Biaxial strain in the (10-10) plane as a means of fixing the density of MgCdSeS (P3m1)

Aim: to find the biaxial strain in the (10-10) plane at which the density of MgCdSeS (P3m1) reaches 3.97 g/cm³, within 0.01 g/cm³. Method: PBE calculations in VASP 6.6.1. The available settings are limited to -2.4, -1.6, -0.8 and 0 %, and each run uses one of these.

Run 1, at 0 %, gives 3.90 g/cm³. At this stage the result is too low, and stretching a crystal usually lowers its density. Setting -1.6 % is therefore run next. It gives 3.97 g/cm³. The value is within the tolerance, which ends the search after two runs.